## Finding the strain along [0001] under uniaxial stress that gives HfSeS (P3m1) the minimum direct gap we want

I searched for the strain along [0001] under uniaxial stress at which the minimum direct gap of HfSeS (P3m1) is 1.63 eV, give or take 0.01 eV, using r2SCAN in GPAW. These calculations start from structures that had already been relaxed with PBE+D3(BJ). Runs are possible at -4.5, -3, -1.5 and 0 % and at no setting in between.

I started at −1.5 %, which gave 1.86 eV.

Since the value was too high and a single run gives no direction, I tried −3 % next and got 1.74 eV.

From a linear estimate through the last two runs, the target should be at about −4.4 %. At −4.5 %, the nearest available setting, the result was 1.62 eV.

With 1.62 eV at −4.5 %, the target of 1.63 eV is reached, in three runs altogether.